## Search for a prescribed change in volume per atom among selenium-doped crystals

The target is a change in volume per atom of 3.84 % within 0.20 %. Candidates are 12 selenium-doped crystals, calculated successively with MACE-MPA-0 in MACE.

The distance to the site's neighbours of each candidate is known from earlier calculations, as listed below.

```
candidate,crystal structure,defect,mean distance to neighbours (Å)
ZnCdHgS3,Cm,"Se-doped, cell of 36 atoms",2.6487
AlGa2As3,P3m1,"Se-doped, cell of 24 atoms",2.5773
CaCdBiF,P4/nmm,"Se-doped, cell of 32 atoms",3.0344
Rb3Cr2Cl9,P6_3/mmc,"Se-doped, cell of 28 atoms",2.4643
BaZnSnSb2,Cmc2_1,"Se-doped, cell of 30 atoms",3.2157
Cs2LiCl3,Cmcm,"Se-doped, cell of 24 atoms",2.5602
RbSn2AsBr2,P-6m2,"Se-doped, cell of 24 atoms",3.2712
GeO2,Pbcn,"Se-doped, cell of 24 atoms",2.3002
GaN,zinc blende,"Se-doped, cell of 32 atoms",2.1672
CuCSN,P6_3mc,"Se-doped, cell of 32 atoms",1.7102
LiBr,I4/mmm,"Se-doped, +2% biaxial strain in the (001) plane, cell of 32 atoms",2.5616
Al2Ga3InN6,P3m1,"Se-doped, cell of 36 atoms",2.4644
```

Earlier results show that selenium-doped crystals with a larger distance to the site's neighbours mostly have a smaller change in volume per atom. The selection follows this trend. First, Se-doped RbSn2AsBr2 is calculated: -0.21 %. The result falls short of the target. Next is Se-doped ZnCdHgS3, with a smaller distance to the site's neighbours of 2.6487 Å, which yields 0.73 %. Since the value lies below the target, we turn to Se-doped GaN, whose distance to the site's neighbours is smaller at 2.1672 Å. It gives 1.92 %. The value is too low. Se-doped CuCSN, with a smaller distance to the site's neighbours (1.7102 Å), gives 3.89 %. This crystal fulfils the requirement, and the search is complete after four runs.